**Minimum optical phonon frequency across crystals of space group R3m that contain chlorine: finding a crystal with a set value**

Suppose a minimum optical phonon frequency of 28.1 cm⁻¹ is required, within 2.0 cm⁻¹. Which of 8 crystals of space group R3m that contain chlorine provides it? We calculate candidates one at a time, using the unnamed plane-wave code with PBEsol.

From earlier calculations we already have the mean nearest-neighbour distance for every candidate:

```
candidate    mean nearest-neighbour distance (Å)
Sr2ClF3                                     2.49
Pb2ClF3                                     2.52
Cd2AsCl                                     2.60
Ba2ClF3                                     2.64
Cs2TiBr3Cl3                                 2.69
Cd2PCl                                      2.52
Ca2ClF3                                     2.35
Cd2SbCl                                     2.74
```

For crystals of space group R3m that contain chlorine, a larger mean nearest-neighbour distance mostly goes with a lower minimum optical phonon frequency, as earlier results show. We use this to choose.

A first calculation on Cd2PCl returns 33.2 cm⁻¹. To bring the value down, Cd2AsCl is calculated (mean nearest-neighbour distance 2.60 Å, larger): 27.7 cm⁻¹. This is the crystal we were looking for, so the search ends.